**Which biaxial strain in the (001) plane sets the minimum direct gap of Si (Cmcm) to a given value**

For Si (Cmcm), I searched for the biaxial strain in the (001) plane that gives a minimum direct gap of 0.42 eV within 0.01 eV, using PBEsol in Quantum ESPRESSO. The structures had been relaxed with PBE beforehand. Only -2.25, -1.5, -0.75 and 0 % can be run, and nothing in between.

The initial calculation at 0 % gives 0.52 eV. Result of the first run is too high, and it was taken at the outermost setting. The search therefore continues on the only side left, with -1.5 %, giving 0.46 eV. From a linear estimate the target lies at about -2.50 %, so next is -2.25 %, the closest available. It gives 0.42 eV. That is within the tolerance of the target, so the search stops here after three runs.

The full list of runs, in order of execution:

```
strain (%)  minimum direct gap (eV)
0                              0.52
-1.5                           0.46
-2.25                          0.42
```